Among 15 crystals that contain iridium, the one with an elastic constant C33 of 128 GPa is to be found, to within 10 GPa. The candidates are calculated one at a time in SevenNet with SevenNet-l3i5. Before the search is started, the known values of volume per atom for the candidates are listed, taken from earlier calculations.

<table>
<tr><th>candidate</th><th>volume per atom (Å³)</th></tr>
<tr><td>Co2Ir (P-3m1)</td><td>12.38</td></tr>
<tr><td>Ti6PdIr (P-6m2)</td><td>16.32</td></tr>
<tr><td>Al3CuIr (P3m1)</td><td>15.44</td></tr>
<tr><td>Lu4Zn2CuIr (R-3m)</td><td>20.16</td></tr>
<tr><td>GaIrO4 (I4_1md)</td><td>10.73</td></tr>
<tr><td>Al2CoIr (P4/mmm)</td><td>12.52</td></tr>
<tr><td>AlNiRhIr (R3m)</td><td>13.47</td></tr>
<tr><td>PdIrRe6 (P-6m2)</td><td>14.94</td></tr>
<tr><td>Al3NiPtIr (P4mm)</td><td>13.64</td></tr>
<tr><td>CoIrRu (P3m1)</td><td>13.37</td></tr>
<tr><td>TaCo2Ir (P4/mmm)</td><td>13.25</td></tr>
<tr><td>CoIrSi4 (R-3m)</td><td>14.08</td></tr>
<tr><td>CsLaIrO4 (I4mm)</td><td>15.49</td></tr>
<tr><td>CoIrSi (P6_3/mmc)</td><td>12.37</td></tr>
<tr><td>Al4CoRhIr2 (P4/mmm)</td><td>13.25</td></tr>
</table>

From earlier results it is known that, for crystals that contain iridium, the elastic constant C33 is mostly lower when the volume per atom is larger. This rule, which is limited to crystals that contain iridium, is followed here. To begin with, the elastic constant C33 of Al2CoIr is calculated. It is 317 GPa. This result is too high, so a crystal with a larger volume per atom is chosen next: Ti6PdIr, whose volume per atom is 16.32 Å³. It gives 175 GPa. The value is too high. The next candidate is therefore Lu4Zn2CuIr, whose volume per atom of 20.16 Å³ is larger, and 124 GPa is found for it. The target, 128 GPa, is met within the tolerance, so the search ends with this crystal after three runs.